The question was which of these 10 crystals of space group P6_3mc reaches a density of 8.9 g/cm³, give or take 0.2 g/cm³. I worked through them one by one with rev-vdW-DF2 in VASP. These are the candidates, each with its known mean atomic mass:

\begin{tabular}{lr}
\hline
candidate & mean atomic mass (u) \\
\hline
VTe2 & 102 \\
WS2 & 83 \\
ZrS2 & 52 \\
WTeS & 114 \\
Ga2TeSe & 87 \\
GeSe & 76 \\
TiS2 & 37 \\
SnO2 & 50 \\
LaTeCl & 101 \\
Ag2IBr & 106 \\
\hline
\end{tabular}

Among crystals of space group P6_3mc, a higher mean atomic mass has mostly gone with a higher density in earlier results. I let that steer which candidate to try.

1. The first candidate was WS2. Its density is 7.8 g/cm³.
2. As the last result was too low, the search moved to a higher mean atomic mass and took LaTeCl (101 u), giving 5.0 g/cm³.
3. This didn't follow the rule: LaTeCl took me further from the target. Evidently mean atomic mass doesn't decide everything, so I continued. As the last result was too low, the search moved to a higher mean atomic mass and took WTeS (114 u), giving 9.0 g/cm³.

That makes this the crystal I was after, matching 8.9 g/cm³ closely enough.